**Screening crystals of three elements by minimum direct gap**

Which of 12 crystals of three elements has a minimum direct gap of 5.0 eV, within 0.2 eV? The minimum direct gap is calculated with HSE06@PBE in GPAW, one candidate at a time. For the record, r2SCAN was used to relax the crystal structures before these values were calculated.

The mean atomic mass of each candidate is already known and is listed below.

| candidate | structure | mean atomic mass (u) |
|---|---|---|
| Rb2Pd3Se4 | Fddd | 89.6 |
| Ga2InP3 | P3m1 | 57.9 |
| LaLuSe3 | C2/m | 110.2 |
| La2MgO4 | I4/mmm | 52.3 |
| Si5Ge7N16 | P1 | 31.2 |
| Re2MoSe4 | P1 | 112.0 |
| CaZrO3 | P4mm | 35.9 |
| K2TeBr6 | P4/mnc | 76.1 |
| K3SbSe4 | R3c | 69.4 |
| CsReO4 | I4_1/amd | 63.9 |
| NaSbO3 | R-3 | 38.5 |
| K3LaI6 | Fm-3m | 101.8 |

Among crystals of three elements, a higher mean atomic mass has mostly gone with a smaller minimum direct gap in earlier results. That is used here to pick candidates.

We start with La2MgO4. Its minimum direct gap comes out at 4.4 eV. The result is below the target. Moving to a lower mean atomic mass, we try NaSbO3 (38.5 u), which gives 4.9 eV. This crystal meets the target, so the search is done.